**Selection of a crystal with a given electronic permittivity from crystals that contain selenium**

Among 13 crystals that contain selenium, a crystal with an electronic permittivity of 6.65 (tolerance 0.10) is sought. Each candidate is calculated separately with PBE in Quantum ESPRESSO.

The band gap of each candidate, known from earlier calculations, is listed below.

\begin{tabular}{lrr}
\hline
candidate & structure & band gap (eV) \\
\hline
TaTl3Se4 & I-43m & 2.259 \\
CsNaSe & P4/nmm & 2.037 \\
Y2SeO2 & P-3m1 & 2.155 \\
Mg2SeS & P4/mmm & 2.124 \\
MgSe & rock salt & 1.759 \\
Mg3Se2S & P3m1 & 2.584 \\
NaTiCu3Se4 & P-43m & 1.356 \\
Li4SeS & P4/mmm & 2.975 \\
Y2MgSe4 & P-6m2 & 1.601 \\
Y2Te2Se & P-6m2 & 0.616 \\
SrSe & rock salt & 2.251 \\
MgZn3Se4 & Pmm2 & 1.440 \\
CaSe & rock salt & 2.077 \\
\hline
\end{tabular}

For crystals that contain selenium, earlier results indicate that band gap and electronic permittivity mostly move in opposite directions: a larger band gap goes with a lower electronic permittivity. This relation is used to select candidates.

The search begins with NaTiCu3Se4, which gives 6.81. To lower the result, MgZn3Se4 is chosen, whose band gap is larger (1.440 eV). Its value is 6.62. This is the crystal that was looked for. No further candidates are examined.